The target is a minimum direct gap of 0.495 eV, within 0.070 eV, among 11 crystals that contain selenium. Each candidate is calculated separately with r2SCAN in VASP 6.6.1. Known values of formation energy from earlier calculations:

<table>
<tr><th>candidate</th><th>formation energy (eV/atom)</th></tr>
<tr><td>MgCdSe2 (R-3m)</td><td>-1.0358</td></tr>
<tr><td>Cd3SeS2 (P-3m1)</td><td>-0.6839</td></tr>
<tr><td>Cd6SeS5 (P3m1)</td><td>-0.7863</td></tr>
<tr><td>YInTeSe (Ima2)</td><td>-1.1071</td></tr>
<tr><td>Na4SeS (Amm2)</td><td>-1.1820</td></tr>
<tr><td>Pb4Te3Se (P4/mmm)</td><td>-0.5348</td></tr>
<tr><td>Ge4Te3Se (Cm)</td><td>-0.0607</td></tr>
<tr><td>MgHgSe2 (P6_3mc)</td><td>-0.8404</td></tr>
<tr><td>Zn5SeS4 (I-4m2)</td><td>-0.9499</td></tr>
<tr><td>SnPb2SeS2 (Imm2)</td><td>-0.5929</td></tr>
<tr><td>MgZn5Se3S3 (P3m1)</td><td>-1.0122</td></tr>
</table>

For crystals that contain selenium, earlier results link a higher formation energy to lower values of minimum direct gap in most cases, which guides the choice of candidate.

The search starts with MgCdSe2: 1.345 eV.

The value is too high, so Cd3SeS2 is tried next for its higher formation energy of -0.6839 eV/atom. It gives 0.933 eV.

This is more than the target, which points toward a higher formation energy. Pb4Te3Se, with -0.5348 eV/atom, gives 0.650 eV.

This is above the target. A candidate with a higher formation energy should help, and Ge4Te3Se has one, at -0.0607 eV/atom. Its result is 0.502 eV.

This is the crystal that was looked for, and the search ends.